The aim is to find the thickness of a film with (010) faces at which InAgSn (Amm2) has a work function of 4.138 eV, within 0.006 eV. Method: PBEsol in VASP 6.6.1. Runs are possible only at the following settings: 3.5, 5.2, 6.9 and 8.7 Å.

Starting at 6.9 Å gives 4.154 eV. That is too high, and one run does not show which way to go. A second run at 5.2 Å gives 4.137 eV. This meets the target of 4.138 eV within the tolerance, and the search ends after two runs.